Finding a crystal with a target Drude plasma energy among crystals of three elements

The aim is to find, among 11 crystals of three elements, a crystal whose Drude plasma energy is 6.424 eV to within 0.100 eV. The Drude plasma energy was computed with r2SCAN in the unnamed code, one candidate at a time.

From earlier calculations, the Fermi velocity of each candidate is known. We list these values here.

```
candidate,structure,mean Fermi velocity (×10⁵ m/s)
Al2CoIr,Heusler,3.427
TiNbRu2,P4/mmm,3.699
HfMoSi,P3m1,4.025
Ti2InW,P4/mmm,3.603
Al2CuRh,P3m1,5.916
NbWC2,Pmm2,3.693
TaCo2Ir,P4/mmm,3.552
Al2NiRu,P4/mmm,5.508
Al2RhRu,Heusler,8.907
CaCuO2,P4/mmm,6.844
InAg2Ge,P4/mmm,11.018
```

The choice is guided by earlier results for crystals of three elements: those with a higher Fermi velocity mostly also have a higher Drude plasma energy.

A first calculation for HfMoSi gives 3.941 eV.

The value lies below the target. A crystal with a higher Fermi velocity is therefore next: Al2RhRu, whose Fermi velocity is 8.907 ×10⁵ m/s. It gives 6.476 eV.

This crystal satisfies the target of 6.424 eV, which ends the search.